## Looking through crystals of space group Fm-3m for the right mean nearest-neighbour distance

Which of 8 crystals of space group Fm-3m has a mean nearest-neighbour distance of 1.956 Å, to within 0.030 Å? We calculate the mean nearest-neighbour distance for one candidate at a time, using r2SCAN+D3(BJ) in GPAW.

We can make use of the mean atomic mass, which is known for every candidate and given in this table.

```
candidate   mean atomic mass (u)
Cs2SnF6                     55.4
Li3Pb                       57.0
Cs2GeF6                     50.3
Li3Bi                       57.4
K2NaAsCl6                   38.9
Cs2SiF6                     45.3
Rb2LiInCl6                  50.5
K2SiF6                      24.5
```

In earlier results for crystals of space group Fm-3m, the mean atomic mass and the mean nearest-neighbour distance mostly rise together, with a higher mean atomic mass going with a larger mean nearest-neighbour distance. This tells us which candidate to pick. The first candidate is Li3Bi. Its mean nearest-neighbour distance comes out as 2.873 Å. Since the value is too high, we look for a lower mean atomic mass. K2SiF6 has 24.5 u, and its result is 1.954 Å. That falls within the tolerance, so the search among the crystals is complete.